This part asks at which biaxial strain in its plane the electron affinity of HfSn3Se6S2 (single layer) comes to 5.92 eV, with a tolerance of 0.01 eV. To answer this, calculations were run with PBEsol in Quantum ESPRESSO. It should be kept in mind that runs are possible only at -1.5, -0.75, 0, +0.75 and +1.5 %.

The value at 0 %, the first setting tried, is 5.82 eV. This is too low, and one run alone does not show which way to go, so a second run is made at +1.5 %. It gives 5.92 eV. The result is within the tolerance, so the search is complete after two runs.